Among 10 films that contain indium, a crystal is sought whose surface energy is 1.80 J/m², within 0.05 J/m². Each candidate is calculated in turn with PBEsol, using VASP. Values of mean nearest-neighbour distance from prior calculations are available for all candidates:

| candidate | crystal structure | film | mean nearest-neighbour distance (Å) |
|---|---|---|---|
| GaIn4AsP4(010) | Cm | 6.2 Å | 2.47 |
| ScInN2(010) | C2/m | 4.9 Å | 2.18 |
| AlGa2InSb4(11-20) | P3m1 | 4.4 Å | 2.63 |
| In5SbP4(11-20) | R3m | 8.5 Å | 2.56 |
| ScInO3(100) | C2/m | 11.5 Å | 2.05 |
| AlIn2Cu3O6(100) | C2/m | 21.1 Å | 1.88 |
| YSc3InN5(010) | Imm2 | 6.9 Å | 2.23 |
| Al3In2As5(11-20) | R3m | 6.2 Å | 2.48 |
| Ba3In2O6(101) | I4/mmm | 4.1 Å | 2.23 |
| AlGa2InP4(010) | Cm | 5.9 Å | 2.35 |

Among films that contain indium, a larger mean nearest-neighbour distance has in earlier results mostly gone with a lower surface energy. The search makes use of this.

For the first candidate, Ba3In2O6(101), the surface energy is found to be 0.71 J/m². Since the result is too low, AlIn2Cu3O6(100) is chosen next for its smaller mean nearest-neighbour distance of 1.88 Å. The result is 1.79 J/m². This crystal is the one sought, and the search ends here.